At which biaxial strain in its plane does the mean nearest-neighbour distance of MoO3 (single layer) come to 1.7707 Å, within 0.0004 Å? Calculations with WC, run in SIESTA, are used to answer this. Runs are restricted to the settings -2, -1, 0, +1 and +2 %.

At 0 %, the first result is 1.7745 Å. So far the result is too high. It is known that stretching a crystal usually moves its atoms apart. The next setting was therefore -1 %, which gave 1.7725 Å. A straight line through the last two runs reaches the target at about -1.9 %. The nearest available setting, -2 %, gives 1.7705 Å. This result lies within the tolerance, so no further runs are needed. Total: three runs.

All runs described above are listed below in the order in which they were made.

| strain (%) | mean nearest-neighbour distance (Å) |
|---|---|
| 0 | 1.7745 |
| -1 | 1.7725 |
| -2 | 1.7705 |